The search covers 12 crystals of two elements, looking for a density of 7.4 g/cm³ give or take 0.3 g/cm³. Each candidate is calculated in turn, with PBEsol in VASP 6.6.1. The mean atomic mass of each candidate is already known and is listed below.

```
candidate,structure,mean atomic mass (u)
PdS,P4_2/m,69.2
Fe2Pt,CdI2 type,102.3
CuO2,fluorite,31.8
NiSi,rock salt,43.4
CdO,rock salt,64.2
W2N3,P6_3/mmc,81.9
Pb2H,CdI2 type,138.5
SnO2,P4_2/nmc,50.2
AgRh,WC type,105.4
LiCl,I4/mmm,21.2
BaHg,CsCl type,169.0
CoSn3,Cu3Au type,103.8
```

Among crystals of two elements, a higher mean atomic mass has mostly gone with a higher density in earlier results. The search uses this as a guide, within crystals of two elements. Starting with CuO2, the result is 5.8 g/cm³. That is too low, so next comes a crystal with a higher mean atomic mass: SnO2, at 50.2 u. It gives 7.3 g/cm³. Having found the crystal that meets the target, the search stops after two runs.